# Finding the biaxial strain in the (100) plane that gives W2Mo2SeS7 (Cm) a target volume per atom

Calculations with GFN1-xTB in tblite 0.8.0 are used to find out at which biaxial strain in the (100) plane the volume per atom of W2Mo2SeS7 (Cm) equals 18.12 Å³, to within 0.04 Å³. Only the settings 0, +1, +2 and +3 % can be computed.

The search starts at 0 %, where the result is 17.51 Å³.

Because stretching a crystal usually gives it more volume, and the value so far is too low, the workflow moves to +2 %. This run gives 18.11 Å³.

With this result inside the tolerance, the workflow stops, having used two runs in total.